### Which thickness of a film with (10-10) faces brings InP (wurtzite) to the target electron affinity?

Using HSE06@PBE in GPAW 26.7.0, we look for the thickness of a film with (10-10) faces at which InP (wurtzite) has an electron affinity of 3.60 eV, give or take 0.03 eV. The geometries come from an earlier relaxation with LDA. We can only run the calculation at 3.6, 7.1, 10.7 and 14.3 Å.

The first run, at 10.7 Å, gives 3.70 eV. Too high so far. Since one run gives no direction, we add a run at 14.3 Å and get 3.77 eV.

Since the last step made things worse, the next run is on the other side, at 7.1 Å, and it gives 3.62 eV. With that, the result is within the tolerance and the search is done.